Picking one of the crystals that contain copper by its mean nearest-neighbour distance

Among 10 crystals that contain copper, we looked for one with a mean nearest-neighbour distance of 2.20 Å, within 0.02 Å. The mean nearest-neighbour distance was calculated with PBEsol in the unnamed plane-wave code, candidate by candidate.

For each candidate, the mean atomic mass was known in advance. The table gives it.

```
candidate           mean atomic mass (u)
ZnCu2SiS4 (Pmn2_1)                 43.60
Ti4NiCu5 (P4/mmm)                  56.79
CaCuBi (Pnma)                     104.20
ZnCu2PbSe4 (I-4)                   89.44
Al6Cu3Ir (P3m1)                    54.48
Al3CuAg (P3m1)                     50.47
LaNb2CuO7 (I-4m2)                  45.48
CuPt3 (Cmmm)                      162.20
Cu2ZnSnSe4 (I-4)                   78.38
CuAgSb2 (P-3m1)                   103.73
```

Earlier results for crystals that contain copper showed a pattern. Those with a higher mean atomic mass mostly had a larger mean nearest-neighbour distance. This guided the choice. First came Ti4NiCu5. Its mean nearest-neighbour distance was 2.56 Å. That was too high. So a crystal with a lower mean atomic mass came next: ZnCu2SiS4, with 43.60 u. It gave 2.19 Å. That result lay within the tolerance. This was the crystal looked for, found after two runs.